## Target maximum zone-centre phonon frequency without LO shift: a search over crystals that contain indium

Which of 9 crystals that contain indium has a maximum zone-centre phonon frequency without LO shift of 1534.7 cm⁻¹, within 20.0 cm⁻¹? The maximum zone-centre phonon frequency without LO shift is calculated one candidate at a time with PET-OMAD-S+D3(BJ) in UPET 0.3.1. For each candidate, the mean atomic mass is known in advance. The values are:

```
candidate,structure,mean atomic mass (u)
GaInSbP,P3m1,84.32
InCd2AgSe4,I-42m,95.42
In4SbAs2P,P-42m,95.23
Ga5In3N8,P3m1,50.32
YSc2InN4,P4mm,43.71
AlGaIn4As6,P3m1,83.79
In2Cu2SeS3,C2,66.49
InB5N6,P-62m,21.08
InAs3Se3S3,R3m,67.27
```

Among crystals that contain indium, earlier results link a higher mean atomic mass to a lower maximum zone-centre phonon frequency without LO shift in most cases. We use this to choose. A first calculation on InCd2AgSe4 gives 212.8 cm⁻¹. The value is below the target, so we pick a lower mean atomic mass. YSc2InN4 has 43.71 u and gives 622.4 cm⁻¹. Too low. Next is InB5N6, whose mean atomic mass is lower at 21.08 u. The result is 1524.6 cm⁻¹. This is the crystal sought. The search ends after three runs.